### Screening crystals of 5 elements by band gap

To find which of 14 crystals of 5 elements reaches a band gap of 0.401 eV (within 0.100 eV), I ran PBEsol in GPAW with local orbitals on one candidate after another. I started from the mean atomic mass, which is known for all candidates:

| candidate | structure | mean atomic mass (u) |
|---|---|---|
| Zn3Al3As2PS3 | Cm | 46 |
| Na2HgSiTeSe3 | Cm | 80 |
| HfSi2Ge2Sn3O16 | C2 | 41 |
| HfSi2Ge4SnO16 | C2/m | 37 |
| ScInSiGeO7 | P1 | 34 |
| Hf3Si2Ge2SnO16 | C2 | 46 |
| HfSiGeSnO8 | I-4 | 44 |
| Sc2NbVAl4Sb4 | C222 | 69 |
| Al4B4Sb2As5P | P1 | 50 |
| HfSiGeSnO8 | Pm | 44 |
| AlGa2In3Sb3As3 | P31m | 92 |
| Li2HgSiTeSe3 | Cm | 76 |
| ZrHfTiPdSi4 | Pm | 67 |
| Al2B2SbAsP2 | Cm | 42 |

I chose the next candidate using a trend from earlier results: for crystals of 5 elements, a higher mean atomic mass mostly means a smaller band gap.

The first candidate is AlGa2In3Sb3As3, and its band gap comes out as 0.000 eV.

The value is too low, so Na2HgSiTeSe3 is tried next for its lower mean atomic mass of 80 u. It gives 0.448 eV.

So this crystal is the answer, after two runs.